This page records a search for the biaxial strain in the (010) plane that brings the density of MgCd4Te5 (Imm2) to 5.072 g/cm³ (tolerance 0.010 g/cm³), using PBE in VASP. Runs are possible at 0, +1.2, +2.4 and +3.6 % and at no other settings.

Starting at 0 %, I get 5.147 g/cm³. The result so far is too high. Since stretching a crystal usually lowers its density, I moved to +1.2 %, which gives 5.077 g/cm³. That is close enough to 5.072 g/cm³, so I ended the search here.